**Selecting from crystals of four elements by maximum zone-centre phonon frequency without LO shift**

Which of 10 crystals of four elements has a maximum zone-centre phonon frequency without LO shift of 187.53 cm⁻¹? A deviation of up to 20.00 cm⁻¹ is accepted. The maximum zone-centre phonon frequency without LO shift is computed with PET-MAD-S 1.6 in UPET 0.3.1, for one crystal after another.

Each candidate's mean atomic mass is available before the search starts. The values are as follows.

| candidate | structure | mean atomic mass (u) |
|---|---|---|
| Ca4Li2ZnCd | R-3m | 44.00 |
| PdPtSbAs | P3m1 | 124.55 |
| CdCu3SeS3 | Amm2 | 59.77 |
| NaCu2SbS4 | I-42m | 50.01 |
| V3Cu2TeS6 | P-62m | 49.99 |
| Ti2MoSiC2 | P6_3mc | 40.63 |
| TiNb4C2N3 | R-3m | 48.55 |
| RbSrInP2 | P-4m2 | 69.97 |
| CdPbTeSe | R3m | 131.55 |
| NbVMo2O8 | P2/m | 38.65 |

Earlier results cover crystals of four elements. They show that a higher mean atomic mass mostly comes with a lower maximum zone-centre phonon frequency without LO shift. The workflow uses this to pick candidates. The first calculation is for Ti2MoSiC2. The maximum zone-centre phonon frequency without LO shift is 634.34 cm⁻¹. The value exceeds the target. A crystal with a higher mean atomic mass is chosen next: PdPtSbAs, at 124.55 u. It gives 185.27 cm⁻¹. Its result matches the target of 187.53 cm⁻¹ within the tolerance. This crystal is the one sought.